The question was which of 11 crystals that contain arsenic had a band gap of 1.498 eV, within 0.060 eV. We calculated the band gap one candidate at a time, with rev-vdW-DF2 in CP2K. We did not relax the structures here. That had been done earlier with PBEsol. Each candidate came with a known mean atomic mass, shown below.

\begin{tabular}{lrr}
\hline
candidate & structure & mean atomic mass (u) \\
\hline
AlGa3SbAs2P & Cm & 67.3 \\
Al3As2P & Imm2 & 43.6 \\
La2SbAs & P4/mmm & 118.6 \\
Nb3As & Pm-3n & 88.4 \\
Nb2AsC & P6\_3/mmc & 68.2 \\
Ga4SbAs2P & Cm & 72.7 \\
Al3GaSbAs2P & Cm & 56.7 \\
Ga5Sb2AsP2 & Cm & 72.9 \\
Al5GaAs4P2 & Cm & 47.2 \\
BaZnAsF & P4/nmm & 74.2 \\
Al4SbAs2P & Cm & 51.3 \\
\hline
\end{tabular}

For crystals that contain arsenic, earlier data linked mean atomic mass and band gap. A higher mean atomic mass mostly came with a smaller band gap. That guided which candidate we tried.

The search began with La2SbAs, which gave 0.000 eV.

The result was below the target. We chose AlGa3SbAs2P, whose mean atomic mass was lower at 67.3 u. It gave 0.353 eV.

That was too low. So a crystal with a lower mean atomic mass came next: Al3As2P, with 43.6 u. It gave 1.530 eV.

The target was met by Al3As2P, at 1.530 eV. That took three runs in all.